**Searching crystals that contain magnesium for a target band gap**

Using r2SCAN in the unnamed code, candidates from 10 crystals that contain magnesium are calculated one after the other until one has a band gap within 0.2 eV of 4.1 eV.

From earlier runs, the mean nearest-neighbour distance of each candidate is as follows.

| candidate | structure | mean nearest-neighbour distance (Å) |
|---|---|---|
| MgHg7O8 | P3m1 | 2.136 |
| Mg2Cd2HgTeSe4 | C2 | 2.622 |
| Sr2MgB2O6 | C2/m | 1.660 |
| Mg2ScTaO6 | P4/mmm | 2.068 |
| Mg5CdTe6 | P31m | 2.801 |
| Mg2Zn2SeS3 | P3m1 | 2.396 |
| MgCd5As4 | P-42m | 2.728 |
| MgBe2N2 | P-3m1 | 1.851 |
| SrMgO2 | Pnma | 2.124 |
| Mg2VO3 | Immm | 2.089 |

For crystals that contain magnesium, past results show a larger mean nearest-neighbour distance usually together with a smaller band gap. Candidates are picked accordingly.

1. For Mg2ScTaO6, the first candidate, the calculated band gap is 1.8 eV.
2. With the value too low, Sr2MgB2O6 comes next for its smaller mean nearest-neighbour distance of 1.660 Å, and it gives 5.5 eV.
3. The linear estimate from the last two results is a mean nearest-neighbour distance of about 1.814 Å. Of the crystals left, MgBe2N2, at 1.851 Å, is nearest, and it gives 4.8 eV.

No crystal found for the target of 4.1 eV. According to the guiding rule and the results collected, a suitable crystal would have its mean nearest-neighbour distance somewhere from 1.851 Å to 2.068 Å. None of the remaining untried candidates has a mean nearest-neighbour distance in that window. Closest was MgBe2N2, at 4.8 eV.